At which strain along [001] under uniaxial stress does the transverse strain of Al5Sb2As2P (Cm) reach -0.5 %, within 0.1 %? Calculations with PET-MAD-S 1.6 in UPET answer this. Calculations can only be carried out at the following settings: -2.4, -1.2, +1.2 and +2.4 %.

A first run is made at -2.4 %, and it gives 0.5 %. The value so far is too high. Since a crystal that is stretched in one direction usually shrinks across it, the next setting to try is +1.2 %, which gives -0.2 %. A linear estimate based on the last two runs gives about +2.7 %. Running at the nearest setting, +2.4 %, yields -0.5 %. This meets the target of -0.5 % within the tolerance, and the search ends.